Goal: the strain along [1-100] under uniaxial stress at which the uniaxial stress of KYAg10 (P6/mmm) reaches −1.07 GPa, within 0.10 GPa. Calculations use PET-OMAD-S in UPET 0.3.1. The available settings are -1.6, -0.8, +0.8 and +1.6 %. No others can be run.

Run 1, at −0.8 %: −0.65 GPa.

The value so far is too high. It is known that more stretching needs more tensile stress. So the next setting is −1.6 %. It gives −1.36 GPa. −1.6 % and −0.8 % are adjacent settings. Their results bracket the target of −1.07 GPa. Neither lies within the tolerance. The nearer one is −1.6 %, giving −1.36 GPa. The target would be reached at about −1.27 % on a straight line between them.